Our target is a mean nearest-neighbour distance of 2.207 Å for GeSn (zinc blende), within 0.020 Å. We vary the share of Ge replaced by C and calculate each setting with PW91 in VASP 6.6.1. At present the workflow accepts just the settings 0, 25, 50, 75 and 100 %.

The first run, at 75 %, gives 2.309 Å. Too high so far. To learn which way to go, we add a run at 50 %, which gives 2.390 Å.

The direction is wrong, so the next run is at 100 %, on the opposite side. It yields 2.210 Å. The result matches 2.207 Å within the tolerance, and the search stops after three runs.